For Ti (P6/mmm), the mean nearest-neighbour distance is to be brought to 2.594 Å, within 0.004 Å, by choice of thickness of a film with (10-10) faces. Each run is a calculation with PBE in Quantum ESPRESSO 7.5. Only the following settings are available for calculation: 6.6, 10.6, 14.5 and 18.5 Å.

First run: 14.5 Å, result 2.659 Å.

Too high. To find the direction, a second run follows at 18.5 Å, with the result 2.669 Å.

Wrong direction. The next run, at 10.6 Å on the other side, gives 2.638 Å.

The step was in the right direction but too small. At 6.6 Å, further along, the value is 2.593 Å.

The deviation from the target 2.594 Å is within the tolerance. The search ends here.

The following table gives all runs in chronological order.

| thickness (Å) | mean nearest-neighbour distance (Å) |
|---|---|
| 14.5 | 2.659 |
| 18.5 | 2.669 |
| 10.6 | 2.638 |
| 6.6 | 2.593 |